At which shear strain between [100] and [001] does the minimum direct gap of BaSrZr2O6 (P4/mmm) reach 3.198 eV, within 0.030 eV? We answer this with calculations using PBE in CP2K 2026.2. A different method, PBEsol, was used earlier to relax the crystal structures. The available settings are 0, +2.25, +4.5 and +6.75 %, and runs can only be done at these values.

The first run, at 0 %, gives 3.524 eV. Here is what we know so far: the first run used the end of the range, and its value is too high. The remaining settings all lie on one side of it. Trying +2.25 % next, we get 3.413 eV. With a straight line through the two latest results, we expect the target near +6.6 %. The nearest setting we have is +6.75 %, and there we get 3.147 eV. Between +2.25 % and +6.75 % the value passes the target, so we run at +4.5 % next and get 3.287 eV. No setting hits the target of 3.198 eV. It falls between the results for +4.5 % and +6.75 %, which sit next to each other, yet both miss by more than the tolerance. The nearest result comes from +6.75 %: 3.147 eV. Drawing a straight line between the two gives an estimate of about +5.9 %.